Among 12 crystals that contain lead, we seek one with a minimum direct gap of 1.687 eV ± 0.080 eV, computing candidates in turn with optB88-vdW using VASP.

Each candidate's mean atomic mass is available beforehand:

```
candidate          structure  mean atomic mass (u)
PbTe               rock salt                167.40
Cs2SnPbCl6            P4/mmm                 80.44
PbZrO3      cubic perovskite                 69.28
GaPb2SbO6             P4/mmm                 70.19
Pb2SeS                P4/mmm                131.36
Pb2SeS                  R-3m                131.36
Pb3SeS2                P-3m1                127.45
CdPbF4                P4/mmm                 65.93
PbO                   P4/nmm                111.60
PbTiO3      cubic perovskite                 60.61
SiPbC2                 P-4m2                 64.83
Pb3Te2Se               P-3m1                159.30
```

Earlier results for crystals that contain lead show that a higher mean atomic mass mostly goes with a smaller minimum direct gap, which guides the choice.

We start with Pb2SeS (P4/mmm), whose minimum direct gap comes out as 0.364 eV. The value is too low. Cs2SnPbCl6, with a lower mean atomic mass (80.44 u), gives 1.345 eV. A linear estimate places the target near a mean atomic mass of 62.69 u. The closest remaining candidate, PbTiO3 at 60.61 u, yields 1.645 eV. With this result, the crystal matching 1.687 eV is found.